## Crystals that contain magnesium with a given band gap

Target: a band gap of 3.280 eV (within 0.100 eV) among 10 crystals that contain magnesium. Candidates are calculated one at a time with PBEsol+D3(BJ) using GPAW. Structures used here come from an earlier relaxation with PBE. The mean atomic mass is already known for each candidate:

```
candidate	structure	mean atomic mass (u)
SrMg2P2	P-3m1	40
MgZnO2	Pmn2_1	30
SrMg2Bi2	P-3m1	111
MgCuAsBr	P4/mmm	61
Mg2SnO4	spinel	33
Mg2In2O5	C2/m	40
MgO	P4_2/mnm	20
Ba3CaMg2B3O9F3	R3	35
MgSiN2	Pna2_1	20
MgCdSeS	P3m1	62
```

The candidates are crystals that contain magnesium. Earlier results for crystals that contain magnesium indicate that a higher mean atomic mass mostly comes with a smaller band gap, and this guides which candidate is tried. MgCuAsBr comes first and gives 0.000 eV. Below target, so a lower mean atomic mass is needed. MgO, at 20 u, gives 3.257 eV. The value lies within the tolerance, so this crystal is the answer to the search.